The question was which of 10 films with (0001) faces that contain ruthenium has a work function of 5.027 eV, within 0.030 eV. I calculated the work function one candidate at a time with PBE in VASP.

From calculations done before, the mean nearest-neighbour distance of each candidate is as follows:

```
candidate	crystal structure	film	mean nearest-neighbour distance (Å)
NiRu(0001)	–	9 Å, Ni at the surface	2.5337
PdRu(0001)	–	9 Å, Pd at the surface	2.6370
FeRu(0001)	–	9 Å, Fe at the surface	2.5760
RhRu2(0001)	CdI2 type	13.2 Å	2.6472
RuMo(0001)	–	9 Å, Mo at the surface	2.6438
PtRu(0001)	–	9 Å, Pt at the surface	2.6332
Ru(0001)	–	9 Å, Ru at the surface	2.5984
Ir2Ru(0001)	CdI2 type	6.7 Å	2.6536
Fe2Ni2Ru(0001)	–	8 Å, Ru at the surface	2.3798
RhRu(0001)	–	9 Å, Rh at the surface	2.6313
```

For films with (0001) faces that contain ruthenium, previous results suggest that the mean nearest-neighbour distance and the work function mostly rise together. Candidates with a larger mean nearest-neighbour distance should therefore have a larger work function, and I chose on that basis.

1. I started with RhRu(0001), which gave 5.110 eV.
2. That is too high, so the next candidate needed a smaller mean nearest-neighbour distance: FeRu(0001), with 2.5760 Å. It gave 4.430 eV.
3. With the result too low, Ru(0001) came next because of its larger mean nearest-neighbour distance (2.5984 Å). It gave 5.008 eV.

That matches the target of 5.027 eV, so the search among the crystals ended here after three runs.